I sought, among 9 crystals of three elements, a crystal with a mean nearest-neighbour distance of 1.90 Å within 0.03 Å. The mean nearest-neighbour distance was computed with PBE in Quantum ESPRESSO, one candidate at a time.

For each candidate the mean atomic mass is already known. It is listed in the following table.

| candidate | structure | mean atomic mass (u) |
|---|---|---|
| Li2SnF6 | P-31m | 27.4 |
| Al2CdTe4 | I-4 | 96.7 |
| Al4N3F3 | C2 | 20.7 |
| TaMo3N4 | R-3m | 65.6 |
| Mn2FePt9 | P4/mmm | 160.1 |
| MnInO3 | P6_3/mmc | 43.6 |
| Al3B5C | Amm2 | 16.3 |
| ZrV3C4 | R-3m | 36.5 |
| Nb4AlC3 | P6_3/mmc | 54.3 |

In earlier results for crystals of three elements, the mean atomic mass and the mean nearest-neighbour distance have mostly risen together, a higher mean atomic mass going with a larger mean nearest-neighbour distance. I follow this trend in picking the next candidate. The search starts with ZrV3C4. Its mean nearest-neighbour distance is 2.13 Å. This is too high, so I turned to a crystal with a lower mean atomic mass: Al3B5C, whose mean atomic mass is 16.3 u. It gives 1.91 Å. That matches the target of 1.90 Å, and the search among the crystals is complete.